Search over share of Al replaced by Sc for a wanted lattice parameter a of AlBN2 (P3m1)

Calculations with vdW-DF3-opt2 in Quantum ESPRESSO 7.5 determine the share of Al replaced by Sc that brings the lattice parameter a of AlBN2 (P3m1) to 2.943 Å within 0.010 Å. Only the settings 0, 33.3, 66.7 and 100 % are available for runs.

Run 1 at 0 %: 2.867 Å. 33.3 % is tried next, as the first run, made at the outermost setting, came out too low and left settings on one side only. Result: 2.949 Å. The search is complete after two runs, as this result lies within tolerance. Exactly 2.943 Å lies at about 30.9 %, interpolated between runs.